At which biaxial strain in the (110) plane does the volume per atom of BaSnO3 (cubic perovskite) come to 13.6 Å³, to within 0.1 Å³? Calculations with rigid-ion Morse in LAMMPS are used to find out. Only the settings -2.4, -1.2, 0, +1.2 and +2.4 % can be run.

The first run, at 0 %, gives 14.0 Å³. The current result is too high. Since stretching a crystal usually gives it more volume, the next run uses -2.4 %, on the side this indicates. It gives 13.6 Å³. The deviation from the target is within the tolerance, which ends the search.